Among 11 crystals of space group P-4m2 that contain sulfur we look for a crystal whose elastic constant C11 is 75.8 GPa to within 1.0 GPa. Each candidate is calculated separately with PET-OMAD-S, using UPET. Values of mean nearest-neighbour distance, known from earlier calculations, are as follows for each candidate.

\begin{tabular}{lr}
\hline
candidate & mean nearest-neighbour distance (Å) \\
\hline
Cd3HgS4 & 2.53 \\
Zn4Se3S & 2.40 \\
Hg2SeS & 2.58 \\
Zn6Te4SeS & 2.52 \\
ZnCd2HgS4 & 2.46 \\
Mg3HgS4 & 2.46 \\
Mg2SeS & 2.49 \\
Pt2PbTeS2 & 2.45 \\
BeHgS2 & 2.23 \\
ZnCd3S4 & 2.45 \\
Cd2TeS & 2.62 \\
\hline
\end{tabular}

For crystals of space group P-4m2 that contain sulfur, earlier results suggest that a larger mean nearest-neighbour distance usually comes with a lower elastic constant C11, so the choice follows that trend.

The calculation for Cd3HgS4, the first candidate, gives an elastic constant C11 of 87.3 GPa.

The last value is too high. Choosing a larger mean nearest-neighbour distance leads to Cd2TeS, with a mean nearest-neighbour distance of 2.62 Å, which gives 75.8 GPa.

With a result this close to 75.8 GPa, this crystal is the one looked for, and the search is complete.